Control of the lattice parameter a of WMoN2 (P-6m2) by pressure

We determine, with r2SCAN in VASP 6.6.1, the pressure at which WMoN2 (P-6m2) attains a lattice parameter a of 2.848 Å to within 0.003 Å. The accessible settings are restricted to 0, 5, 10 and 20 GPa.

The first run, at 0 GPa, gives 2.861 Å. The value is too high. Since pressure usually shortens the lattice parameters, the next setting is 5 GPa, which gives 2.847 Å. With this result within tolerance, the search for 2.848 Å ends.